**Screening of crystals of 5 elements for a specified mean nearest-neighbour distance**

Among 11 crystals of 5 elements, a crystal with a mean nearest-neighbour distance of 2.93 Å, within 0.03 Å, was sought by calculating the mean nearest-neighbour distance of one candidate after another with PBEsol in GPAW. The table below gives the known mean atomic mass of every candidate.

| candidate | mean atomic mass (u) |
|---|---|
| GaInCuAgSe4 (I-4) | 84 |
| Cd2Ag2AsPO8 (Amm2) | 48 |
| LaTaSiGeO8 (I-4m2) | 46 |
| ZnCuAgSiS4 (I-4) | 49 |
| PtSnTeSeS2 (Pm) | 97 |
| Cs2CdSnBr5Cl (Amm2) | 93 |
| Mg4GaInAg2S8 (Amm2) | 47 |
| CaHfSnPbO6 (Pmm2) | 64 |
| ZrHf2Si2GeN8 (C2) | 49 |
| BaSrZrPbO6 (F-43m) | 62 |
| Cr3Ag2TeSe4S2 (P3) | 73 |

Earlier results for crystals of 5 elements show that those with a higher mean atomic mass mostly have a larger mean nearest-neighbour distance, and this trend guided the choice.

The first candidate is Cd2Ag2AsPO8, whose mean nearest-neighbour distance comes out as 1.81 Å. Too low a value calls for a higher mean atomic mass, so Cs2CdSnBr5Cl, with 93 u, follows and gives 2.95 Å. Its result meets the target of 2.93 Å within the tolerance, which identifies it as the crystal sought.